### Tuning the minimum direct gap of SnS (Pnma) by biaxial strain in the (010) plane

This section reports on a search for the biaxial strain in the (010) plane at which SnS (Pnma) attains a minimum direct gap of 1.05 eV, with a tolerance of 0.01 eV. All runs use MS-B86bl in VASP 6.6.1. The structures used here were relaxed beforehand with r2SCAN. It should be noted that results can be obtained only at -3.6, -2.4, -1.2 and 0 %.

The initial run was made at -1.2 % and produced 1.19 eV. The value exceeds the target, but from one run it cannot be told which way to go. A second calculation at -2.4 % was carried out for this reason and yielded 1.12 eV. On a straight-line estimate through the last two results, the target lies at about -3.6 %. The next run was therefore made at -3.6 %, the nearest possible setting, and gave 1.05 eV. The tolerance is met, and the search is accordingly closed.